The task is to find the share of Mo replaced by Ta that gives WMo3N4 (P-6m2) a mean nearest-neighbour distance of 2.209 Å, to within 0.002 Å. The mean nearest-neighbour distance is calculated with PET-OMat-S in UPET. The available runs are limited to 0, 33.3, 66.7 and 100 %.

The search starts at 0 %, where the value is 2.179 Å. With the first run at the edge of the range and its value too low, one side of the range is closed. The next run is at 66.7 %. Its value is 2.208 Å. This value is close enough to the target of 2.209 Å. No further run is needed.